**Target band gap: candidates among crystals of space group R-3**

Which of 10 crystals of space group R-3 has a band gap of 0.917 eV, within 0.030 eV? We calculate the band gap one candidate at a time with rVV10 in VASP. The table lists the formation energy for each candidate, taken from earlier calculations.

\begin{tabular}{lr}
\hline
candidate & formation energy (eV/atom) \\
\hline
SiBiTe3 & -0.1572 \\
Na2ReCl6 & -1.3365 \\
Au2ReCl6 & -0.4872 \\
Li2ReCl6 & -1.3286 \\
CrSiTe3 & -0.1154 \\
MgAsSe3 & -0.4715 \\
ZnSiSe3 & -0.3069 \\
ZnGeSe3 & -0.2320 \\
Ag2ReCl6 & -0.7175 \\
MgPSe3 & -0.5767 \\
\hline
\end{tabular}

In earlier results for crystals of space group R-3, the formation energy and the band gap mostly moved in opposite directions, with a higher formation energy matching a smaller band gap. This informs which candidate comes next.

The first result, for ZnSiSe3, is 0.288 eV.

The result falls short of the target. We move to a lower formation energy and take Ag2ReCl6 (-0.7175 eV/atom), which yields 0.666 eV.

To raise the value, the next candidate has a lower formation energy. This is Li2ReCl6 at -1.3286 eV/atom, giving 0.912 eV.

This is within the tolerance, so this crystal is the one sought.